**Finding the biaxial strain in its plane that gives SnSe2 (single layer) a chosen maximum zone-centre phonon frequency without LO shift**

The biaxial strain in its plane is varied for SnSe2 (single layer). The aim is a maximum zone-centre phonon frequency without LO shift of 238.2 cm⁻¹, with a tolerance of 0.9 cm⁻¹. VASP computes each run with PBE. The search is limited to the settings -1.2, 0, +1.2 and +2.4 %.

First run: at 0 %, the value is 250.0 cm⁻¹.

The value is too high. With one run, the direction is unclear. We add a run at +1.2 %, with result 244.1 cm⁻¹.

A straight line through the last two runs reaches the target at about +2.4 %. The nearest available setting is +2.4 %. It gives 238.2 cm⁻¹.

The result is close enough to 238.2 cm⁻¹. No further run is needed.

Below is the complete list of runs, in the order in which they were done.

| strain (%) | max. phonon at Γ, no LO shift (cm⁻¹) |
|---|---|
| 0 | 250.0 |
| 1.2 | 244.1 |
| 2.4 | 238.2 |